For ScSb (rock salt) we set out to find the biaxial strain in the (110) plane at which its mean nearest-neighbour distance reaches 2.9256 Å, within 0.0020 Å, by calculation with PBE in GPAW 26.7.0. The set of settings we were able to run comprises -1, -0.5, 0, +0.5 and +1 % and nothing else.

At 0 %, the first calculation returned 2.9390 Å. Since stretching a crystal usually moves its atoms apart, and the value found so far was too high, the search shifted to -0.5 %, where the result was 2.9244 Å. The result matches the target of 2.9256 Å within the tolerance, and with two runs made the search was finished. Exactly 2.9256 Å would, on interpolating between the runs, be reached at about -0.459 %.